Target volume per atom of CuPt (R-3m) and the corresponding strain along [0001] under uniaxial stress

At what strain along [0001] under uniaxial stress does CuPt (R-3m) have a volume per atom of 12.901 Å³, within 0.010 Å³? This is determined by calculation, using EAM in LAMMPS. Runs are limited to 0, +1.5, +3 and +4.5 %, and no intermediate settings are available.

Starting at 0 %, the value obtained is 12.810 Å³.

The value so far is too low. Since stretching a crystal usually gives it more volume, the next setting is +1.5 %, on the side this indicates. It gives 12.895 Å³. This meets the target of 12.901 Å³ within tolerance. The search is complete after two runs.